This section searches 10 crystals of space group Cmmm for one with a minimum direct gap of 3.6 eV. A deviation of 0.1 eV is allowed. Each candidate is calculated separately with PBE in Quantum ESPRESSO. For each candidate, the formation energy is already known from earlier work. The table shows these values.

| candidate | formation energy (eV/atom) |
|---|---|
| K4NaAgCl6 | −1.6804 |
| Si3SnO8 | −2.2433 |
| La3NbO7 | −3.2838 |
| YTaO4 | −3.1322 |
| In4Br3Cl | −0.7338 |
| Si3PbO8 | −1.9700 |
| Si3GeO8 | −2.3281 |
| Sr3PbF8 | −3.5519 |
| Sc3AlN4 | −1.6752 |
| VInO4 | −1.8471 |

The choice of candidate follows earlier results. For crystals of space group Cmmm, the minimum direct gap mostly falls as the formation energy rises.

For the first run, I chose Si3SnO8. Its calculated minimum direct gap is 3.1 eV.

Since the value is too low, the search moves to a lower formation energy. The next candidate is Si3GeO8, with −2.3281 eV/atom. It gives 3.6 eV.

The result lies within the tolerance. This crystal is the answer, found after two runs.